The effective hole mass across crystals that contain nitrogen and the search for a match

We searched 17 crystals that contain nitrogen for an effective hole mass of 0.846 mₑ (within 0.040 mₑ). The effective hole mass of each candidate was computed in turn with r2SCAN+rVV10 in VASP 6.6.1.

Earlier calculations give the minimum direct gap for every candidate, as summarised in the following table.

| candidate | minimum direct gap (eV) |
|---|---|
| Y3Sc2In3N8 (Cm) | 1.617 |
| AlB2PN2 (I-4m2) | 1.562 |
| Al2B4As3N3 (Amm2) | 1.287 |
| ScB2N3 (Fmm2) | 2.515 |
| Y6ScGaN8 (P2/m) | 0.723 |
| GaB2PN2 (I-4m2) | 1.160 |
| H2C4SN (P2_1/c) | 3.044 |
| Al3B5P2N6 (P3m1) | 0.334 |
| InB5P3N3 (Amm2) | 0.689 |
| AlN (wurtzite) | 4.923 |
| YScAlN3 (P3m1) | 1.910 |
| B2PN (P-4m2) | 0.655 |
| ScAl4GaN6 (P3m1) | 3.387 |
| B3PN2 (R32) | 2.397 |
| YScInN3 (I4mm) | 1.061 |
| B3AsN2 (R32) | 1.930 |
| Ca3BiN (Pm-3m) | 0.696 |

We are guided by earlier results for crystals that contain nitrogen, in which a larger minimum direct gap mostly came with a larger effective hole mass.

First in line is H2C4SN. Its effective hole mass is 2.330 mₑ. Since the value is too high, the next candidate should have a smaller minimum direct gap. We chose Al3B5P2N6, with 0.334 eV, and found 0.113 mₑ. Following a straight line through the previous two results, the target lies at a minimum direct gap of about 1.230 eV. We therefore take Al2B4As3N3, whose minimum direct gap of 1.287 eV is closest among the rest, and obtain 0.570 mₑ. A straight line through the last two results puts the target at a minimum direct gap of about 1.863 eV. Of the candidates left, YScAlN3 comes nearest, with 1.910 eV, and it gives 0.430 mₑ. Against expectation, the value for YScAlN3 moved away from the target, so the minimum direct gap is only part of the picture. We continue nonetheless. Being below the target, this calls for a candidate with a larger minimum direct gap. ScB2N3, at 2.515 eV, gives 1.134 mₑ. A linear estimate from the two latest results points to a minimum direct gap around 2.268 eV, and B3PN2 (2.397 eV) is the nearest candidate still left. It gives 0.855 mₑ. This is close enough to 0.846 mₑ to satisfy the tolerance, and we take this crystal as the result.